**Finding a crystal with a chosen change in volume per atom among antimony-doped crystals**

The aim is to find which of 12 antimony-doped crystals has a change in volume per atom of 3.55 % to within 0.10 %. Candidates are taken one at a time and calculated with HSE06 in the unnamed code. We start from results that are already available. Earlier calculations give the following values of distance to the site's neighbours for the candidates.

| candidate | crystal structure | defect | mean distance to neighbours (Å) |
|---|---|---|---|
| Sn3Pb3Se5S | P3m1 | Sb-doped, cell of 48 atoms | 2.924 |
| Zn5Be2Se3S4 | R3m | Sb-doped, cell of 42 atoms | 2.488 |
| CuCSN | R3m | Sb-doped, cell of 32 atoms | 2.085 |
| MgZn6Te2Se5 | R3m | Sb-doped, cell of 42 atoms | 2.986 |
| MgSiN2 | Pna2_1 | Sb-doped, cell of 32 atoms | 2.397 |
| Mg2ZnSe2S | Cmc2_1 | Sb-doped, cell of 48 atoms | 2.751 |
| InP | rock salt | Sb-doped, cell of 32 atoms | 2.909 |
| AlN | wurtzite | Sb-doped, cell of 72 atoms | 2.225 |
| SrSiO3 | C2/c | Sb-doped, cell of 30 atoms | 1.953 |
| CdAg2GeTe4 | I-42m | Sb-doped, cell of 32 atoms | 2.850 |
| NbCr2 | cubic Laves | Sb-doped, cell of 24 atoms | 2.614 |
| BeO | P4_2/mnm | Sb-doped, cell of 64 atoms | 2.179 |

In antimony-doped crystals, as earlier results show, the change in volume per atom mostly decreases as the distance to the site's neighbours becomes larger. This served as our guide in the search.

For Sb-doped MgZn6Te2Se5, the first candidate, the calculated change in volume per atom is 0.69 %.

The last result falls short, so we go to Sb-doped BeO, where the distance to the site's neighbours is smaller (2.179 Å). The calculation gives 4.55 %.

A linear estimate from the last two results gives a distance to the site's neighbours of about 2.388 Å. The closest remaining candidate is Sb-doped MgSiN2, at 2.397 Å. It gives 3.57 %.

This is the crystal we were looking for, so the search ends here.